The aim was a minimum direct gap of 2.55 eV for BaH2 (Pnma), within 0.01 eV, by adjusting the thickness of a film with (001) faces. All runs were PBEsol calculations in ABINIT. I should mention that I'm limited to 3.9, 7.8, 11.6 and 15.5 Å, and runs at any other setting aren't possible.

At 11.6 Å, the starting point, the result was 2.69 eV. That is above the target. To see which way the value moves, a second run was needed, and at 15.5 Å it gave 2.70 eV. The result got worse rather than better, so I tried the opposite direction with a run at 7.8 Å, which gave 2.68 eV. Still short of the target, though heading the right way, so I pushed on to 3.9 Å and got 2.55 eV. That falls within the tolerance, so no further runs were needed.